## Pressure required for a target minimum direct gap in KAgBr2 (P-3m1)

Calculations with PBEsol in GPAW 26.7.0 determine the pressure at which KAgBr2 (P-3m1) has a minimum direct gap of 2.354 eV, to within 0.009 eV. Runs are available only at 0, 1, 2 and 3 GPa.

The search begins at 0 GPa, with a result of 2.228 eV.

The first run used the setting at one end of the range, and its value came out too low. That leaves only the settings on one side, so 2 GPa is tried next. It gives 2.353 eV.

The result lies within tolerance. Total: two runs.